**Finding the strain along [001] under uniaxial stress that gives Pd2Pt2Si3Ge (Pm) the desired volume per atom**

The aim here is to find the strain along [001] under uniaxial stress at which the volume per atom of Pd2Pt2Si3Ge (Pm) reaches 15.21 Å³ within 0.01 Å³, using PET-MAD-S 1.6 calculations in UPET. Runs are available at -3, -1.5, 0, +1.5 and +3 % and at no other settings, which means the setting in question can only be one of these.

Starting at 0 %, the calculation gives 15.28 Å³. It is known that stretching a crystal usually gives it more volume. With the current value too high, this pointed the search toward −1.5 %, and the run there gave 15.21 Å³. That is close enough to 15.21 Å³ to fall within the tolerance, and no further runs were needed.